## Matching a wanted Debye temperature within crystals of the Cu3Au type that contain platinum

The task is to find, among 11 crystals of the Cu3Au type that contain platinum, a crystal whose Debye temperature is 346.10 K within 5.00 K. Calculations with PET-MAD-S 1.6 in UPET treat one candidate after another.

Previous calculations supply the following values of volume per atom:

```
candidate  volume per atom (Å³)
Pt3Sn                     16.22
ZnPt3                     14.77
YPt3                      17.31
Cu3Pt                     12.51
AgPt3                     15.67
Au3Pt                     17.15
GaPt3                     14.94
AlPt3                     14.80
InPt3                     16.19
CdPt3                     16.11
AuPt3                     15.84
```

Within crystals of the Cu3Au type that contain platinum, earlier results link a larger volume per atom to a lower Debye temperature in most cases. This points the search to the next candidate.

The calculation for Pt3Sn, the first candidate, gives 218.02 K. Too low. The next candidate should have a smaller volume per atom, so we take Cu3Pt (12.51 Å³). Its result is 343.11 K. With a value this close to the target of 346.10 K, this crystal is the answer, found after two runs.